Among 8 crystals of space group P3m1, we look for a net spin moment per atom of 0.23 μB within 0.02 μB, running r2SCAN calculations in GPAW 26.7.0 for one candidate at a time. These calculations start from structures that we relax beforehand with rev-vdW-DF2. Earlier calculations give the density of states near the Fermi level for each candidate, as the table lists.

| candidate | DOS within 0.2 eV of the Fermi level (states/eV per atom) |
|---|---|
| VPt2Se3S3 | 0.268 |
| InFeTeSe | 0.429 |
| HfVSnSe6 | 0.290 |
| PdReSe2S2 | 0.564 |
| VMoTe3Se | 0.162 |
| VPtSnSe6 | 0.337 |
| VGe2SbTe5 | 0.391 |
| CrTeSe | 0.423 |

The search relies on earlier results for crystals of space group P3m1, in which a higher density of states near the Fermi level mostly comes with a larger net spin moment per atom.

For HfVSnSe6, the first candidate, we get 0.12 μB.

We are below the target and move to a higher density of states near the Fermi level: VPtSnSe6, at 0.337 states/eV per atom, yields 0.14 μB.

By linear estimate from the last two results, the target lies near a density of states near the Fermi level of 0.548 states/eV per atom. The closest remaining candidate, PdReSe2S2 at 0.564 states/eV per atom, gives 0.22 μB.

This is the crystal in question, and the search ends after three runs.